## Finding the biaxial strain in the (0001) plane that gives HfS2 (CdI2 type) the wanted maximum zone-centre phonon frequency without LO shift

At what biaxial strain in the (0001) plane does HfS2 (CdI2 type) reach a maximum zone-centre phonon frequency without LO shift of 329.20 cm⁻¹, within 0.70 cm⁻¹? To find out, I run calculations with PET-MAD-S 1.6+D3(BJ) in UPET. The calculations can be set up at -3, -2, -1 and 0 %, and at no other settings.

Starting at 0 %, the calculation gives 323.65 cm⁻¹. The value from the first run, taken at an end of the range, was too low. The settings left to try all lie on the same side of it. Of these, -1 % is next, with a result of 328.75 cm⁻¹. The target of 329.20 cm⁻¹ is now met within the tolerance, so the search ends after two runs.